We seek a crystal among 13 crystals that contain germanium with a minimum direct gap of 3.3 eV, within 0.2 eV. The minimum direct gap is computed for one candidate at a time. The calculations use HSE06 in VASP. A separate relaxation with r2SCAN gave the crystal structures.

We already know the mean atomic mass of every candidate. The table lists these values.

```json
[
  {"candidate": "Li2GeTe3 (Imm2)", "mean atomic mass (u)": 78.22},
  {"candidate": "LuTaSiGeO8 (I-4m2)", "mean atomic mass (u)": 48.72},
  {"candidate": "Ge3P4 (P-43m)", "mean atomic mass (u)": 48.83},
  {"candidate": "Si3Ge3N8 (P31c)", "mean atomic mass (u)": 29.59},
  {"candidate": "Cu4SiGeS6 (P1)", "mean atomic mass (u)": 45.60},
  {"candidate": "Si2GeO6 (C222)", "mean atomic mass (u)": 24.98},
  {"candidate": "TiSi2GeO8 (Immm)", "mean atomic mass (u)": 25.39},
  {"candidate": "Hf3GeO8 (Pmmm)", "mean atomic mass (u)": 61.34},
  {"candidate": "Si3GeO8 (Pmmm)", "mean atomic mass (u)": 23.74},
  {"candidate": "SiGeSn2 (P-4m2)", "mean atomic mass (u)": 84.53},
  {"candidate": "HfGeS4 (I4_1/a)", "mean atomic mass (u)": 63.23},
  {"candidate": "Zr2SiGeO8 (Cm)", "mean atomic mass (u)": 34.26},
  {"candidate": "Ge4Sn3Te6Se (Cm)", "mean atomic mass (u)": 106.52}
]
```

For crystals that contain germanium, mean atomic masses and minimum direct gaps mostly move in opposite directions in earlier results. So a higher mean atomic mass points to a smaller minimum direct gap. The choice follows this rule. The search begins with Si3Ge3N8. It gives 5.3 eV. The value is too high. We choose LuTaSiGeO8, whose mean atomic mass is higher, at 48.72 u. It returns 5.3 eV. This is too high. So a crystal with a higher mean atomic mass comes next. That is Li2GeTe3, with a mean atomic mass of 78.22 u. It gives 0.7 eV. A linear estimate asks for a mean atomic mass of about 61.55 u. Of the remaining crystals, Hf3GeO8 is nearest, with 61.34 u. This gives 3.3 eV. This crystal is the one we were looking for. The search ends.